## Effect of biaxial strain in the (11-20) plane on the volume per atom of CaCu5 (P6/mmm)

At which biaxial strain in the (11-20) plane does the volume per atom of CaCu5 (P6/mmm) equal 14.616 Å³, within 0.010 Å³? The question is answered by PBEsol calculations in VASP. The admissible settings for a run are limited to -0.5, 0, +0.5 and +1 %.

Starting at 0 %, the calculation gives 14.549 Å³. At this stage the result was too low. It is known that stretching a crystal usually gives it more volume. Accordingly, the search moved to +0.5 %, where the calculated value was 14.614 Å³. This satisfies the tolerance. In total the search comprised two runs.